Which of 16 crystals that contain zinc has a band gap of 6.64 eV, within 0.20 eV? The band gap is calculated with HSE06@PBE in GPAW, one candidate at a time. These calculations use structures that had already been relaxed with PBE.

The mean atomic mass of every candidate is already known and is listed below.

```
candidate           mean atomic mass (u)
MgZn3O4 (Pm-3m)                     35.6
CaZn3S4 (Amm2)                      45.6
MgZnF4 (I4_1/amd)                   27.6
MgZnCd2Te4 (Aem2)                  103.1
Sr2ZnB2O6 (C2/m)                    32.6
Zn2CdTeSe2 (P3m1)                   88.1
ZnHgF4 (I4_1/amd)                   57.0
ZnGa2Se4 (I-4)                      74.4
Mg2ZnO3 (P-6m2)                     27.0
Mg2ZnCdTe4 (P1)                     92.1
ZnCdGe2O4 (Pm)                      48.4
Zn3CdTe2Se2 (Cmm2)                  90.2
MgZn2CdSe4 (P-42m)                  72.9
ZnO (wurtzite)                      40.7
Zn2Cd2TeSe3 (Pmm2)                  90.0
ZnPbCl6 (R-3)                       60.7
```

For crystals that contain zinc, earlier results show that mean atomic mass and band gap mostly move in opposite directions: a higher mean atomic mass usually means a smaller band gap. The choice follows from this.

1. First, MgZnCd2Te4 is calculated. The result is 1.79 eV.
2. This is too low, so the next candidate should have a lower mean atomic mass: MgZnF4, with 27.6 u. It gives 6.58 eV.

Its value matches the target of 6.64 eV within the tolerance, and the search stops after two runs.